The aim is to find, among 14 crystals of three elements, one with a density of 10.18 g/cm³ within 0.30 g/cm³. Candidates are calculated one at a time with r2SCAN+rVV10+SOC in the unnamed plane-wave code.

For all candidates the mean atomic mass is known in advance, as listed here.

<table>
<tr><th>candidate</th><th>mean atomic mass (u)</th></tr>
<tr><td>WSiC2 (P6_3mc)</td><td>58.99</td></tr>
<tr><td>V6BC3 (Amm2)</td><td>35.25</td></tr>
<tr><td>TaWN2 (P3m1)</td><td>98.20</td></tr>
<tr><td>CaTiO3 (P4mm)</td><td>27.19</td></tr>
<tr><td>Cu2AgSn (P-6m2)</td><td>88.42</td></tr>
<tr><td>GaCuS2 (I-42d)</td><td>49.35</td></tr>
<tr><td>TiSi4C5 (R3m)</td><td>22.03</td></tr>
<tr><td>Hf5TiTe6 (P-62m)</td><td>142.16</td></tr>
<tr><td>Cd2TeSe (P-4m2)</td><td>107.85</td></tr>
<tr><td>GaCuTe2 (I-42d)</td><td>97.12</td></tr>
<tr><td>Ta2NbP3 (Amm2)</td><td>91.29</td></tr>
<tr><td>Hg3PbSe4 (P-43m)</td><td>140.61</td></tr>
<tr><td>CaSnO3 (R-3)</td><td>41.36</td></tr>
<tr><td>NiPdSi2 (Pmm2)</td><td>55.32</td></tr>
</table>

Previous calculations on crystals of three elements show a tendency for the density to be higher when the mean atomic mass is higher, and this informs the selection.

Starting with Cd2TeSe, the result is 5.71 g/cm³. The result falls short of the target, so the search turns to a higher mean atomic mass. With Hf5TiTe6, whose mean atomic mass is 142.16 u, the value is 10.34 g/cm³. This crystal fulfils the requirement. No further candidates are examined.